This page records a search for the share of Nb replaced by Ta that gives Nb6HgSn (Pm-3) a Debye temperature of 222.7 K, within 2.0 K. All runs were made with SevenNet-l3i5 in SevenNet 0.13.0. No settings other than 33.3, 50, 83.3 and 100 % are accessible for the runs.

The search is started at 83.3 %, where 202.3 K results. This lies below the target. To see which way to go, a second run is made at 100 %, which gives 192.0 K. A straight line through the last two runs reaches the target at about 50 %. The nearest available setting, 50 %, gives 223.1 K. Since the tolerance is satisfied, the search stops at this point, after three runs.

The table below lists every run described above, in the order in which it was performed.

| share replaced (%) | elastic Debye temperature (K) |
|---|---|
| 83.3 | 202.3 |
| 100 | 192.0 |
| 50 | 223.1 |